# Searching films with (10-10) faces that contain sulfur for a given minimum direct gap

Here is the search for a minimum direct gap of 0.79 eV, within 0.04 eV, among 15 films with (10-10) faces that contain sulfur. Each candidate was calculated in turn with PBEsol in GPAW. I have listed the mean nearest-neighbour distance for every candidate below, as known from earlier calculations.

| candidate | crystal structure | film | mean nearest-neighbour distance (Å) |
|---|---|---|---|
| CdPb2SeS2(10-10) | P-3m1 | 10.7 Å | 2.707 |
| Pb3SeS2(10-10) | P-3m1 | 11.0 Å | 2.764 |
| NaS(10-10) | P-62m | 4.4 Å | 2.419 |
| Pb6SeS5(10-10) | P-3m1 | 3.6 Å | 2.629 |
| HgS(10-10) | P3_221 | 11.9 Å | 2.360 |
| Al6SeC3S2(10-10) | P31m | 15.5 Å | 2.026 |
| BeS(10-10) | wurtzite | 14.8 Å | 2.062 |
| LiGaS2(10-10) | P-3m1 | 12.2 Å | 2.453 |
| Zn2TeS(10-10) | – | 7 Å, S at the surface | 2.359 |
| Sn2PbSe2S(10-10) | P-3m1 | 14.5 Å | 2.783 |
| Zn3SeS2(10-10) | – | 10 Å, Se at the surface | 2.309 |
| Zn3S2O(10-10) | – | 10 Å, O at the surface | 2.110 |
| Zn3Se2S(10-10) | – | 10 Å, S at the surface | 2.334 |
| CdS(10-10) | wurtzite | 7.1 Å | 2.446 |
| Zn4Se3S(10-10) | – | 14 Å, S at the surface | 2.360 |

The guide here was a trend from earlier results for films with (10-10) faces that contain sulfur, in which a larger mean nearest-neighbour distance mostly comes with a smaller minimum direct gap.

The first candidate was Pb3SeS2(10-10), and its minimum direct gap came out as 0.74 eV. Too low, so I picked CdPb2SeS2(10-10), whose mean nearest-neighbour distance of 2.707 Å is smaller. Its result was 0.79 eV. That matches the target of 0.79 eV, so the search among the crystals ended here after two runs.